For Si3Ge3N8 (Imm2), we seek the biaxial strain in the (001) plane that yields a minimum direct gap of 1.80 eV to within 0.02 eV, by means of LDA calculations in GPAW. The search is restricted to the discrete settings -1.5, 0, +1.5 and +3 %.

An initial run at 0 % yields 2.12 eV.

As the result lies above the target and the direction of change is not yet known, a second calculation is carried out at -1.5 %. It gives 2.15 eV.

The last step moved in the wrong direction, so the next run is at +1.5 %, on the other side. It gives 2.08 eV.

Although the last step approached the target, it fell short, so a run further on, at +3 %, is made. This yields 1.79 eV.

Agreement with 1.80 eV is thus achieved within the tolerance, concluding the search after four runs.

Interpolation between runs places the exact target of 1.80 eV at approximately +2.95 %.